### Search among crystals that contain phosphorus for a crystal with a set effective electron mass

Among 12 crystals that contain phosphorus, a crystal with an effective electron mass of 0.49 mₑ, within 0.02 mₑ, is sought. Candidates are calculated one after the other with PBE in Quantum ESPRESSO. The following table lists the band gap of the candidates, taken from earlier calculations.

| candidate | band gap (eV) |
|---|---|
| Al2In4As5P (P1) | 0.3 |
| Al4InP5 (R3m) | 1.2 |
| AlGa2As2P (I-4m2) | 1.1 |
| InP (wurtzite) | 0.5 |
| K2PH4N (Pm) | 2.1 |
| Al4SbAsP2 (Amm2) | 0.5 |
| CaCd2P2 (P-3m1) | 0.8 |
| Zr2Co2SbP (R3m) | 1.1 |
| Al2GaAsP2 (Cm) | 1.6 |
| Al4As3P (R3m) | 1.4 |
| Ga5As4P (R3m) | 0.4 |
| CaLi2MgP2O8 (P-3) | 5.6 |

Among crystals that contain phosphorus, a larger band gap has mostly been found together with a larger effective electron mass in earlier results. The choice of the next candidate is guided by this.

A first calculation was made for Al4InP5, giving 0.35 mₑ.

Since the result was too low, Al2GaAsP2 was chosen next for its larger band gap of 1.6 eV. A value of 0.26 mₑ was obtained.

Contrary to the rule of thumb, Al2GaAsP2 gave a value further from the target, which shows that the band gap does not decide the matter alone. The search was then continued. To bring the result up, a candidate with a larger band gap is needed. The next calculation is for K2PH4N, with a band gap of 2.1 eV, and gives 0.44 mₑ.

The value is too low. The search moves to a larger band gap. For CaLi2MgP2O8, with 5.6 eV, the result is 0.50 mₑ.

Since this crystal meets the target, it is taken as the result of the search, which required four runs.